At which pressure does the lattice parameter c of Ga6AgIr (P-6m2) reach 8.0277 Å, within 0.0100 Å? Calculations with PBEsol in GPAW answer this. We can run at 0, 2, 4 and 6 GPa. No other settings are possible.

First run: at 0 GPa, the value is 8.1207 Å. So far the result is too high. Since pressure usually shortens the lattice parameters, the next run uses 2 GPa. The result is 8.0336 Å. This falls within the tolerance of the target value, 8.0277 Å. The search ends after two runs.